Which of the crystals that contain tantalum has the wanted maximum zone-centre phonon frequency without LO shift

The question is which of the 11 crystals that contain tantalum reaches a maximum zone-centre phonon frequency without LO shift of 398 cm⁻¹ within 20 cm⁻¹. Each candidate gets its own calculation with PET-OMAD-S in UPET.

Earlier calculations provide the mean nearest-neighbour distance of every candidate. The table shows them.

| candidate | structure | mean nearest-neighbour distance (Å) |
|---|---|---|
| HfTaC2 | R3m | 2.07 |
| TaNbSi2 | R-3m | 2.55 |
| TaNb4C5 | R-3m | 2.22 |
| TaRu3 | Cu3Au type | 2.72 |
| TaB2 | P6/mmm | 2.00 |
| TaPtSi2 | Pmn2_1 | 2.52 |
| TaAl2PO8 | P2 | 1.78 |
| Ta5NbC3N3 | Amm2 | 2.10 |
| HfTa3Si8 | Amm2 | 2.52 |
| TaSbO5 | I4mm | 1.90 |
| MgScTaAs | Pmmn | 2.65 |

Earlier results on crystals that contain tantalum give a trend. Where the mean nearest-neighbour distance is larger, the maximum zone-centre phonon frequency without LO shift is mostly lower. The choice of candidate follows it. First comes TaSbO5, with a maximum zone-centre phonon frequency without LO shift of 989 cm⁻¹. The value is too high. So the next pick is MgScTaAs, whose mean nearest-neighbour distance is larger, at 2.65 Å. It gives 286 cm⁻¹. The result is below the target, so a crystal with a smaller mean nearest-neighbour distance comes next. This is TaPtSi2, with 2.52 Å. Its result is 400 cm⁻¹. This crystal meets the target of 398 cm⁻¹. The search stops here.